This search looks for a crystal with a volume per atom of 17.973 Å³, within 0.200 Å³, among 13 crystals of space group P2/m that contain sulfur. Each candidate is calculated separately with PBEsol as implemented in SIESTA 5.4.2. Known values of the mean atomic mass are available for all candidates and are given in the following table.

```
candidate   mean atomic mass (u)
La4S3O3                       70
TaVS5                         56
InAgSO                        68
Na2LiSc3S6                    32
ScGaSeS2                      52
Cr2CuS4                       42
Na2LiAs3S6                    39
Na2LiBi3S6                    73
ScInSeS2                      61
SnPbSeS                      109
ScAlSeS2                      43
Na2LiSb3S6                    51
NaCrWS4                       55
```

Among crystals of space group P2/m that contain sulfur, a higher mean atomic mass has in earlier results mostly gone with a larger volume per atom, and the choice is made accordingly. The first candidate is La4S3O3, with a calculated volume per atom of 21.079 Å³. With the value too high, the next choice is Na2LiSb3S6, whose mean atomic mass of 51 u is lower. The calculation gives 20.755 Å³. Since the value exceeds the target, the search moves to a lower mean atomic mass and takes Na2LiSc3S6 (32 u). Its result is 17.897 Å³. This meets the target: Na2LiSc3S6 gives 17.897 Å³, after three runs.